Candidates from a set of 13 crystals with the antifluorite structure are calculated one at a time with PBE in the unnamed plane-wave code, until one shows a density of 9.78 g/cm³ within 0.30 g/cm³.

The table below lists the mean atomic mass of each candidate, which is known beforehand.

\begin{tabular}{lr}
\hline
candidate & mean atomic mass (u) \\
\hline
B2Te & 50 \\
Fe2Ir & 101 \\
Mg2Sn & 56 \\
Li2O & 10 \\
Mg2Si & 26 \\
Ag2Ru & 106 \\
In2O & 82 \\
Co2F & 46 \\
Ga2Cl & 58 \\
Ru2Mo & 99 \\
K2Os & 89 \\
Mo2Ge & 88 \\
Mg2Ge & 40 \\
\hline
\end{tabular}

For crystals with the antifluorite structure, earlier results link a higher mean atomic mass to a higher density in most cases, which directs the search. For Ga2Cl, the first candidate, we obtain a density of 3.27 g/cm³. Being below the target, this points to a crystal with a higher mean atomic mass, and Fe2Ir, at 101 u, yields 11.76 g/cm³. A linear estimate from the last two points suggests a mean atomic mass near 91 u. The closest remaining candidate is K2Os, at 89 u, giving 3.61 g/cm³. The straight line through the last two results meets the target at a mean atomic mass of about 98 u, so Ru2Mo, with 99 u, comes next. It gives 9.73 g/cm³. This crystal meets the requirement, and no further candidates need checking.